We searched 13 crystals that contain gallium for one with an effective hole mass of 0.311 mₑ, within 0.010 mₑ, calculating the effective hole mass of each candidate in turn with PBE+D3(BJ) in the unnamed plane-wave code. The minimum direct gap of each candidate was already known from earlier calculations and is listed below.

| candidate | structure | minimum direct gap (eV) |
|---|---|---|
| AlGa2In3Se3S3 | Cm | 0.8 |
| GaTeCl | Pnnm | 2.2 |
| GaInSe2 | C2/m | 0.8 |
| GaInSe3 | R3m | 0.4 |
| GaInTeSe | Cm | 0.3 |
| GaB5P3N3 | Amm2 | 0.5 |
| AlGaTe2 | P3m1 | 1.0 |
| Ga2TeSe | P6_3mc | 0.4 |
| GaInSe2 | Pm | 0.5 |
| Li3AlGa2S6 | C2 | 1.7 |
| GaInS2 | R3m | 0.9 |
| GaInS2 | P-6m2 | 1.0 |
| Al3Ga5Se8 | P3m1 | 1.2 |

Among crystals that contain gallium, earlier results indicated that the effective hole mass was mostly larger where the minimum direct gap was larger. The search was guided by this.

The calculation for the first candidate, GaInSe2 (Pm), gave 0.150 mₑ.

With the result too low, we chose AlGaTe2, whose minimum direct gap of 1.0 eV was larger. Its calculation gave 0.261 mₑ.

The last two results, joined by a straight line, suggested a minimum direct gap of about 1.2 eV. The next run was therefore for Al3Ga5Se8, at 1.2 eV, and gave 0.313 mₑ.

This crystal met the requirement, and no further candidates were checked.